# Protocol: the strain along [001] under uniaxial stress needed for a target minimum direct gap of ZrTi3O8 (C222)

The question is at which strain along [001] under uniaxial stress the minimum direct gap of ZrTi3O8 (C222) reaches 2.288 eV, within 0.009 eV. I answer it with PBEsol calculations in VASP. The protocol allows runs at -3, -1.5, 0, +1.5 and +3 % and at no other settings.

Run 1 is at 0 %. It gives 2.238 eV.

With the value below the target and only one run done, I probe at −1.5 %. The result is 2.282 eV. This is within the tolerance, so I stop here.